### Crystals of space group P4/mmm: search for a crystal with the required volume per atom

Among 8 crystals of space group P4/mmm, a crystal with a volume per atom of 21.389 Å³ (tolerance 0.700 Å³) was sought. Each candidate was calculated in turn with PET-OMAD-S in UPET. The mean atomic mass was known for each candidate in advance:

| candidate | mean atomic mass (u) |
|---|---|
| HgSnTeSe | 131 |
| Ga2TeS | 75 |
| Cs2LiInI6 | 115 |
| SnPbTe2 | 145 |
| V2SiC | 35 |
| Ta3Si5 | 85 |
| NaPb | 115 |
| TaNbAl6 | 54 |

Earlier results for crystals of space group P4/mmm showed that those with a higher mean atomic mass mostly had a larger volume per atom. This trend was used to choose the next candidate.

V2SiC was calculated first. Its volume per atom came out at 11.444 Å³.

Too low. The next candidate, Ga2TeS, had a higher mean atomic mass (75 u) and gave 21.261 Å³.

The search ended with Ga2TeS, whose result of 21.261 Å³ met the target. It required two runs in all.